I searched for the share of Cl replaced by Br at which the calculated density of CsPbCl3 (cubic perovskite) equals 4.184 g/cm³ within 0.030 g/cm³. All runs used PET-OMAD-S in UPET 0.3.1. I could run the calculations only at the following settings: 0, 33.3, 66.7 and 100 %.

The starting point was 100 %, where the value came out as 4.753 g/cm³. Since the first result, taken at the outermost setting, was too high, only one direction was left to explore. The next run used 66.7 % and returned 4.587 g/cm³. Going further in the same direction, to 33.3 %, gave 4.394 g/cm³. Since the value moved toward the target but fell short, I went further, to 0 %, and obtained 4.183 g/cm³. With this value inside the tolerance, I ended the search, having made four runs.